For AlAs (zinc blende), which biaxial strain in the (001) plane gives a volume per atom of 22.68 Å³, within 0.03 Å³? I find out by running LDA calculations in GPAW 26.7.0. You can choose among -1.5, -0.75, 0, +0.75 and +1.5 %, since these are the settings at which runs can be done.

My first run, at 0 %, gives 22.38 Å³.

The current result is too low. I use the fact that stretching a crystal usually gives it more volume to choose the side, and run +1.5 %. The result is 22.70 Å³. That is within the tolerance, which ends the search.